The aim was to find the biaxial strain in the (0001) plane at which the density of MoN (NiAs type) reached 9.13 g/cm³, within 0.01 g/cm³. This was determined by calculations with PBE+rVV10L in VASP 6.6.1. The runs were restricted to the following settings: 0, +0.5, +1 and +1.5 %.

The first run, at +1 %, gave 9.00 g/cm³. The value so far was too low. Since stretching a crystal usually lowers its density, the next run used +0.5 %, which gave 9.06 g/cm³. A linear estimate from the last two runs gave about -0.08 %, and the calculation was therefore made at 0 %, the nearest setting, yielding 9.13 g/cm³. The result lay within the tolerance around the target of 9.13 g/cm³, so no further run was made.